**Elastic constant C12 among crystals of space group I-4m2 that contain germanium**

Which of 8 crystals of space group I-4m2 that contain germanium has an elastic constant C12 of 50.8 GPa, within 2.0 GPa? Candidates are calculated one after another with PBE in the unnamed plane-wave code. Each candidate's mean nearest-neighbour distance, taken from earlier calculations, is shown in the following table.

```
candidate   mean nearest-neighbour distance (Å)
GeSn3C2                                  2.3190
LuNbSiGeO8                               1.7762
GePb2                                    2.8478
GePb3C2                                  2.4350
Si9Ge                                    2.3752
Si2Ge3Sn                                 2.4820
LuNbGe2O8                                1.8333
Si4Ge5Pb                                 2.4693
```

In earlier results for crystals of space group I-4m2 that contain germanium, crystals whose mean nearest-neighbour distance is larger mostly had a lower elastic constant C12. The search follows this rule within the family. The search opens with Si4Ge5Pb, whose elastic constant C12 comes out as 27.5 GPa. Since the result falls short of the target, LuNbGe2O8 follows, its mean nearest-neighbour distance being smaller at 1.8333 Å. The result is 64.2 GPa. With the result too high, GeSn3C2 is chosen for its larger mean nearest-neighbour distance of 2.3190 Å. It returns 53.8 GPa. Since the result exceeds the target, Si9Ge follows, its mean nearest-neighbour distance being larger at 2.3752 Å. The result is 28.5 GPa. No match was found. Judging by the results gathered and the rule used to steer the search, the expected mean nearest-neighbour distance lies between 2.3190 Å and 2.3752 Å, but none of the candidates not yet tried falls within it. Of the crystals computed, GeSn3C2 came closest, at 53.8 GPa.